The task is to find the thickness of a film with (110) faces at which Al2CoIr (Heusler) has a surface energy of 2.232 J/m², within 0.010 J/m². The runs use PBEsol in GPAW. Results can be obtained for 4.1, 8.3, 12.4 and 16.5 Å, and for no other settings.

To begin, 16.5 Å is tried, giving 2.161 J/m².

Result of the first run: too low, at an extreme setting. That leaves the settings on one side only. Next: 8.3 Å, which gives 2.238 J/m².

The search therefore ends here, after two runs, with a result close enough to 2.232 J/m².